Search over the biaxial strain in the (0001) plane for a target strain normal to the plane of Pt3Se5S (R3)

The aim is a strain normal to the plane of 2.41 % for Pt3Se5S (R3), within 0.50 %. The biaxial strain in the (0001) plane required is searched for with PBE+D3(BJ) in VASP. Calculations are available for -3, -1.5, +1.5 and +3 % only.

The search is started at -3 %, which gives 5.16 %. The result is too high, and a crystal that is stretched in a plane usually gets thinner across it. The next setting is therefore -1.5 %, for which 2.34 % is obtained.

The target is thus met within the tolerance after two runs. An interpolation between the runs gives about -1.54 % as the setting for exactly 2.41 %.